I ask which of 13 crystals that contain lanthanum has a formation energy of -3.26 eV/atom, within 0.10 eV/atom, and calculate the formation energy for one candidate at a time with r2SCAN in the unnamed code.

Known beforehand is the mean atomic mass of each candidate. It is listed here.

<table>
<tr><th>candidate</th><th>mean atomic mass (u)</th></tr>
<tr><td>KLaTi2O6 (Pmm2)</td><td>36.97</td></tr>
<tr><td>LaSbO4 (Pbcn)</td><td>54.11</td></tr>
<tr><td>La2BiTe (I4_1/amd)</td><td>153.60</td></tr>
<tr><td>La2Al3In (Pmm2)</td><td>78.93</td></tr>
<tr><td>BaLaNi2O6 (P4/mmm)</td><td>48.96</td></tr>
<tr><td>La2MgCdAg4 (P4/mmm)</td><td>105.75</td></tr>
<tr><td>LaS (rock salt)</td><td>85.48</td></tr>
<tr><td>LaRhSi3 (I4mm)</td><td>65.22</td></tr>
<tr><td>La2O3 (R-3)</td><td>65.16</td></tr>
<tr><td>LaTiO3 (P3m1)</td><td>46.95</td></tr>
<tr><td>La2AlBiO6 (P4/mmm)</td><td>60.98</td></tr>
<tr><td>LaInO3 (R-3c)</td><td>60.35</td></tr>
<tr><td>La2ScInO6 (R-3)</td><td>53.36</td></tr>
</table>

The choice is guided by a trend seen earlier for crystals that contain lanthanum. Where the mean atomic mass is higher, the formation energy is mostly higher as well. Beginning with LaRhSi3, I get -0.87 eV/atom. The value exceeds the target. Next comes LaTiO3, with a lower mean atomic mass of 46.95 u, and it gives -3.13 eV/atom. That is too high, so I turn to a crystal with a lower mean atomic mass: KLaTi2O6, whose mean atomic mass is 36.97 u. It gives -3.35 eV/atom. This crystal meets the target of -3.26 eV/atom, so the search ends here.